Searching crystals that contain zinc for a given maximum zone-centre phonon frequency without LO shift

This entry searches 13 crystals that contain zinc for one with a maximum zone-centre phonon frequency without LO shift of 223 cm⁻¹, within 20 cm⁻¹. Each candidate is calculated in turn with PBEsol in Quantum ESPRESSO.

Here are the candidates together with their mean nearest-neighbour distance, as found in earlier calculations.

```
candidate,structure,mean nearest-neighbour distance (Å)
Li3Zn,Fm-3m,2.738
BaZn2Si2,I4/mmm,2.665
SrZn2As2,P-3m1,2.636
MgZn2CdSe4,Cm,2.481
MgZn3O4,P3m1,1.971
CaZn2SeS2,P3m1,2.386
KZnF3,cubic perovskite,2.191
MgZnAl4Te8,F-43m,2.724
Zn2PI,R3m,2.390
MgZnSn2O6,R3,2.037
CaZn2N2,P-3m1,2.154
HgZnTe2,R3m,2.698
Mg2Zn2SeS3,P3m1,2.374
```

The choice here is guided by earlier results for crystals that contain zinc, where a larger mean nearest-neighbour distance has mostly come with a lower maximum zone-centre phonon frequency without LO shift.

The first candidate is HgZnTe2, and its maximum zone-centre phonon frequency without LO shift comes out as 175 cm⁻¹. Since the result is below the target, a crystal with a smaller mean nearest-neighbour distance comes next. SrZn2As2, at 2.636 Å, gives 200 cm⁻¹. That is below the target. Next comes MgZn2CdSe4, with a smaller mean nearest-neighbour distance of 2.481 Å, and it gives 305 cm⁻¹. Here the search comes to an end. Going by the rule that guided it and the results in hand, the crystal being sought would have a mean nearest-neighbour distance between 2.481 Å and 2.636 Å. None of the candidates still untried falls there. For reference, the closest result was 200 cm⁻¹, obtained for SrZn2As2.